The aim is to find the pressure at which the volume per atom of AlBiO3 (R3m) reaches 10.706 Å³, within 0.030 Å³. Calculations with PBEsol in VASP 6.6.1 are used. Results can be obtained for 0, 2.5, 5 and 7.5 GPa, but not for intermediate or other settings.

At 2.5 GPa, the first run yields 10.900 Å³. Because pressure lowers the volume per atom, a value that is too high points to the next setting, 7.5 GPa. It gives 10.556 Å³. A straight line through the last two runs reaches the target at about 5.3 GPa. The nearest available setting, 5 GPa, gives 10.720 Å³. This satisfies the target within tolerance, and the search ends.